## Which of the crystals of three elements has the effective electron mass we are after?

Here we search for an effective electron mass of 0.157 mₑ, within 0.020 mₑ, among 11 crystals of three elements. Candidates are calculated one at a time with r2SCAN+rVV10 in VASP. The crystal structures had been relaxed with r2SCAN before these calculations. Earlier calculations give the minimum direct gap of each candidate, listed in the table below.

| candidate | minimum direct gap (eV) |
|---|---|
| InPO4 (P3_121) | 3.8 |
| NaInSe2 (I-42d) | 1.9 |
| NaInS2 (I-42d) | 2.5 |
| ZnIn2S4 (I-4) | 2.1 |
| Ge2SeS (P4/nmm) | 0.7 |
| Si3GeO8 (Pmmm) | 4.9 |
| Sc5Al3N8 (P-6m2) | 2.4 |
| Si2GeN4 (Imma) | 2.4 |
| WPbO4 (P2_13) | 4.8 |
| HfSnO4 (P-42_1m) | 3.3 |
| K3SiF7 (P4/mbm) | 7.1 |

Earlier results for crystals of three elements show that those with a larger minimum direct gap mostly have a larger effective electron mass. We use this to guide the choice. Our first run is for ZnIn2S4, which gives 0.213 mₑ. The value is too high, so we choose NaInSe2, which has a smaller minimum direct gap of 1.9 eV. The calculation gives 0.235 mₑ. Unexpectedly, NaInSe2 lands further from the target than before. The minimum direct gap alone does not decide the result. We keep searching. Since we are above the target, we move to a smaller minimum direct gap and try Ge2SeS, with a minimum direct gap of 0.7 eV. This gives 0.144 mₑ. The result is within the tolerance, and this crystal is the one the search was after.